We looked for a crystal with a volume per atom of 17.911 Å³, give or take 0.300 Å³, among 13 crystals of space group R-3m. Candidates were calculated one by one with MACE-MPA-0 in MACE 0.3.16.

The table below gives the known mean atomic mass of each candidate.

```
candidate   mean atomic mass (u)
TaNbGa2Fe4                    80
Ag                           108
Sc2AlAg5                      82
ZrHfO4                        56
HfTi6C7                       39
InFe2Co4Si                    61
ZrTiN2                        42
Ta2Al3Co                      84
Y2Ga3N5                       46
Tl2CdSe2O6                    70
Al3Cu2                        42
Hf3Ge3N8                      62
Y2In3N5                       59
```

Among crystals of space group R-3m, a higher mean atomic mass has mostly gone with a larger volume per atom in earlier results, and the search uses that as a guide.

The first candidate is ZrHfO4, with a volume per atom of 11.160 Å³. That is too low, so next comes a crystal with a higher mean atomic mass: Ag, at 108 u. It gives 18.026 Å³. That fits, so the search stops with this crystal.